## The biaxial strain in the (0001) plane at which Si3N4 (P31c) reaches the target mean nearest-neighbour distance

At which biaxial strain in the (0001) plane does the mean nearest-neighbour distance of Si3N4 (P31c) reach 1.7228 Å, within 0.0010 Å? Calculations with MACE-MPA-0 in MACE 0.3.16 are used to find out. No setting other than -2.25, -1.5, -0.75 and 0 % is available for a run.

At 0 %, the starting point, the result is 1.7382 Å. The value so far is too high. Since stretching a crystal usually moves its atoms apart, the next setting is -0.75 %. It gives 1.7330 Å.

A straight line through the last two runs reaches the target at about -2.22 %. The nearest available setting is -2.25 %, which gives 1.7206 Å. Since the target falls between the values at -2.25 % and -0.75 %, -1.5 % is tried next. It gives 1.7266 Å. No setting meets the tolerance. The target of 1.7228 Å lies between the results for -2.25 % and -1.5 %, which are neighbouring settings, but neither result is close enough. The closer is -2.25 %, with 1.7206 Å. A straight line between the two results reaches the target at about -1.97 %.

The runs described above are listed below in the order in which they were made.

| strain (%) | mean nearest-neighbour distance (Å) |
|---|---|
| 0 | 1.7382 |
| -0.75 | 1.7330 |
| -2.25 | 1.7206 |
| -1.5 | 1.7266 |